### Co3NiSi8 (C2/m): finding the strain along [001] under uniaxial stress that gives the wanted volume per atom

We want the volume per atom of Co3NiSi8 (C2/m) to be 12.92 Å³, give or take 0.01 Å³. The setting we change is the strain along [001] under uniaxial stress. Each run is a PBE calculation in SIESTA 5.4.2. Only a fixed set of settings can be run: -3.6, -2.4, -1.2 and 0 %.

Our first setting is −1.2 %. It gives 12.98 Å³. With the value too high, we look to what we know: stretching a crystal usually gives it more volume. This points to −3.6 %, which gives 12.87 Å³. The linear estimate from the last two runs is about −2.5 %. The nearest setting is −2.4 %. There we get 12.92 Å³. That is within the tolerance, so the search stops here.